Searching crystals that contain manganese for a crystal of given maximum atomic spin moment

Out of 13 crystals that contain manganese, which has a maximum atomic spin moment of 1.9 μB, within 0.1 μB? I computed candidates one after another with revTPSS in VASP. Previous calculations provide the mean nearest-neighbour distance for each candidate, listed below.

\begin{tabular}{lrr}
\hline
candidate & structure & mean nearest-neighbour distance (Å) \\
\hline
MnCoTe & half-Heusler & 2.50 \\
Mn2Sn & P6\_3/mmc & 2.61 \\
MnAg3 & Cu3Au type & 2.85 \\
MnSb & NiAs type & 2.70 \\
MnAu3 & Cu3Au type & 2.86 \\
MnGe2 & I4/mcm & 2.51 \\
MnPd & CsCl type & 2.67 \\
MnBi & NiAs type & 2.83 \\
Mn2FeSnC & P4/mmm & 2.08 \\
MnAl & CsCl type & 2.53 \\
MnFe2Ni9 & P-3m1 & 2.46 \\
MnFe7B4 & Cmm2 & 2.13 \\
Mn2FeO4 & spinel & 1.97 \\
\hline
\end{tabular}

Earlier results for crystals that contain manganese show that a larger mean nearest-neighbour distance mostly goes with a larger maximum atomic spin moment, which guides the choice here.

First candidate MnAu3, result 4.1 μB.

Since the value is too high, the next candidate is Mn2FeSnC, whose mean nearest-neighbour distance is smaller (2.08 Å). Result: 1.3 μB.

Fell short. Next, MnFe7B4, whose mean nearest-neighbour distance is larger at 2.13 Å, gives 2.0 μB.

That is the one, so no further candidates need to be checked.